On the pressure required for a chosen band gap in ZnSnO2 (P4mm)

This study identifies, by calculation, the pressure required for the band gap of ZnSnO2 (P4mm) to equal 1.155 eV within 0.020 eV. All runs use PBE+D3(BJ) as implemented in SIESTA. No settings other than 0, 0.5, 1, 1.5 and 2 GPa were included in the calculations.

At 0.5 GPa, the first run returns 1.257 eV. With the result too high and only one point available, the trend cannot be inferred, so we also calculate at 0 GPa, obtaining 1.353 eV.

A linear estimate from the two latest runs gives approximately 1.03 GPa. Running at the nearest available setting, 1 GPa, yields 1.157 eV. This value meets the target within the tolerance, and no further calculations are required.